The question is which biaxial strain in the (0001) plane brings the density of Zr2CN (R-3m) to 6.588 g/cm³ within 0.010 g/cm³. It is answered by runs with r2SCAN in VASP 6.6.1. The available settings are limited to 0, +1, +2 and +3 %.

At +1 %, the first calculation gives 6.778 g/cm³. So far the value is too high. It is known that stretching a crystal usually lowers its density. This points to +2 % as the next setting. The result is 6.684 g/cm³. A linear estimate from the last two runs puts the target at about +3.0 %. The closest setting on offer is +3 %. It gives 6.592 g/cm³. This is within the tolerance of the target. The search ends with three runs in total.